### Finding a target electron affinity among films with (11-20) faces

The goal here is to find, among 11 films with (11-20) faces, one with an electron affinity of 3.82 eV, within 0.10 eV. Candidates were calculated one after another with PW91 in GPAW. Structures were relaxed with PBEsol first, and the properties were then calculated on those fixed structures with a different method.

Earlier calculations give the following values of band gap for the candidates.

```
candidate,crystal structure,film,band gap (eV)
ZnHgSeS(11-20),R3m,4.1 Å,1.90
Ga2PN(11-20),P3m1,7.0 Å,1.15
Li2HCl(11-20),R-3m,5.0 Å,3.36
Al2GaAsP2(11-20),P3m1,5.9 Å,0.40
GaInBP3(11-20),P3m1,7.5 Å,0.96
InAlSb2(11-20),R3m,9.0 Å,0.79
Al2SbP(11-20),R3m,8.2 Å,0.93
ZnCdSe2(11-20),P3m1,8.3 Å,1.79
BeO(11-20),wurtzite,8.1 Å,5.97
Al2AsP(11-20),R3m,9.9 Å,0.87
BaCaF4(11-20),R-3m,10.3 Å,5.38
```

Earlier results for films with (11-20) faces show that those with a larger band gap mostly have a smaller electron affinity. This guides the choice of the next candidate.

First in line is BeO(11-20). Its electron affinity is 1.41 eV. Too low, so we looked for a smaller band gap. The choice is ZnHgSeS(11-20), whose band gap is 1.90 eV, and the result is 3.80 eV. That settles it. This crystal is the one looked for, after two runs in total.